## Finding the pressure at which PdTe2 (CdI2 type) reaches a target density

The question is at which pressure the density of PdTe2 (CdI2 type) reaches 8.24 g/cm³, within 0.04 g/cm³. This can be answered with calculations using CHGNet 0.3.0 in the chgnet package. Runs can be set up at 0, 2, 4 and 8 GPa, but not at any setting other than these.

A first run at 4 GPa comes out at 8.44 g/cm³.

So far the result is too high, and because pressure raises the density, the search moves to 2 GPa. That run gives 8.23 g/cm³.

That is within tolerance of the target, so the search stops here.